**Crystals that contain silver: screening by Fermi velocity**

This record asks which of 9 crystals that contain silver has a Fermi velocity of 11.2 ×10⁵ m/s, to within 0.4 ×10⁵ m/s. The Fermi velocity is calculated for one candidate at a time with rev-vdW-DF2 in VASP 6.6.1. Structures were taken as relaxed with r2SCAN prior to the calculations reported here. The table below gives the known mean atomic mass for every candidate.

```
candidate	mean atomic mass (u)
CuAg (P4/nmm)	86
VAg3 (Cu3Au type)	94
InAg3 (P-3m1)	110
HfAg3 (Cu3Au type)	126
ZrAg (P4/nmm)	100
Ag3W (Cu3Au type)	127
TaAg3 (Cu3Au type)	126
NbAg3 (Cu3Au type)	104
Cu2AgSn (P-6m2)	88
```

For crystals that contain silver, earlier results link a higher mean atomic mass to a lower Fermi velocity in most cases, so candidates were chosen with this in mind.

First candidate: Cu2AgSn, 9.5 ×10⁵ m/s. Too low. Moving to a lower mean atomic mass, the search takes CuAg, at 86 u, which returns 10.9 ×10⁵ m/s. This crystal meets the target within the tolerance, and the search finished after two runs.